# Notes on share of Bi replaced by Sb and the target maximum atomic spin moment of VAlBi (P3_112)

The maximum atomic spin moment of VAlBi (P3_112) should come to 0.450 μB (tolerance 0.010 μB). The share of Bi replaced by Sb is varied, and each setting is calculated with PBE in VASP 6.6.1. Runs can be done only at 0, 33.3, 66.7 and 100 %.

Starting at 33.3 %, the calculation gives 0.681 μB. Since the value is too high and the trend is unknown, a test run follows at 100 %: 0.454 μB. This meets the target of 0.450 μB. Search ends.